# Tuning the band gap of Al8In2Sb5P5 (Cm) by strain along [010] under uniaxial stress

At which strain along [010] under uniaxial stress does the band gap of Al8In2Sb5P5 (Cm) come to 0.891 eV, to within 0.007 eV? This question is addressed through r2SCAN calculations carried out in VASP. Runs are possible at 0, +1.5, +3 and +4.5 % and at no other settings.

The initial run was made at +1.5 % and produced 0.833 eV. This value is too low, and a single run does not show in which direction to proceed. A second run was therefore made at +4.5 %, giving 0.892 eV. The result is within the tolerance, so no further runs are required.